Calculations with MACE-MPA-0 in MACE are used to find which of 12 crystals that contain bromine has a maximum zone-centre phonon frequency without LO shift of 238.00 cm⁻¹ to within 10.00 cm⁻¹, treating one candidate at a time.

Earlier calculations provide the bulk modulus for every candidate. These values are given in the following table.

| candidate | structure | bulk modulus (GPa) |
|---|---|---|
| Ta4PBr | P4mm | 59 |
| KScPBr | R3m | 37 |
| RbScPBr | R3m | 37 |
| Ta4BrN | P4mm | 81 |
| Sc2PBr3 | P4/mmm | 52 |
| Tl3I2Br | P-6m2 | 14 |
| CsBaBr3 | Pnma | 12 |
| CuAgIBr | R3m | 34 |
| Bi4SbBrO4 | C2/m | 67 |
| CaMnPBr | P4/mmm | 47 |
| Cs4CaPb3Br12 | Im-3m | 20 |
| K6BrCl5 | P2/m | 16 |

The choice of the next candidate is guided by earlier results for crystals that contain bromine, in which a higher bulk modulus is mostly accompanied by a higher maximum zone-centre phonon frequency without LO shift.

1. The first calculation concerns Bi4SbBrO4. Its maximum zone-centre phonon frequency without LO shift comes out at 433.51 cm⁻¹.
2. To bring the result down, a candidate with a lower bulk modulus is needed. The next calculation is for Cs4CaPb3Br12, with a bulk modulus of 20 GPa, and gives 180.62 cm⁻¹.
3. A straight line through the last two results puts the target at a bulk modulus of about 31 GPa. Of the remaining candidates, CuAgIBr comes closest (34 GPa), and it gives 145.08 cm⁻¹.
4. Against the expected tendency, CuAgIBr takes the result further from the target. The bulk modulus evidently does not determine the outcome alone, and the search goes on. As the value is too low, a candidate with a higher bulk modulus is selected, namely Ta4PBr, with 59 GPa. Its result is 231.16 cm⁻¹.

This satisfies the tolerance, so the crystal is the one sought. The search required four runs in total.